**Matching a wanted minimum direct gap among crystals of space group R3m**

Using PBEsol in Quantum ESPRESSO, I searched 14 crystals of space group R3m for a minimum direct gap of 0.415 eV, within 0.100 eV, one calculation at a time.

Here is the formation energy of each candidate, as found in earlier calculations.

| candidate | formation energy (eV/atom) |
|---|---|
| MgZnAl3GaO8 | -2.665 |
| ScZnGaO4 | -2.410 |
| Ba2HF3 | -3.044 |
| Li3VTe3S | -0.683 |
| BaSrTi2O6 | -3.245 |
| Sc4Al3N7 | -1.720 |
| Ge5Te4Se | 0.056 |
| MgZn6O7 | -1.635 |
| Zn3BeCd3Se7 | -0.582 |
| In4CdP4S | -0.286 |
| AlCdAsSe | -0.490 |
| NaAsTeSe | -0.436 |
| Ga4InAs3P2 | -0.302 |
| MgZn3CdSe5 | -0.730 |

For crystals of space group R3m, earlier results show a clear tendency: a higher formation energy mostly comes with a smaller minimum direct gap. I let this guide the choice.

The search opens with Ga4InAs3P2, whose minimum direct gap turns out to be 0.531 eV. That is too high, so next comes a crystal with a higher formation energy: In4CdP4S, with -0.286 eV/atom. It gives 0.441 eV. So this is the crystal the search was meant to find.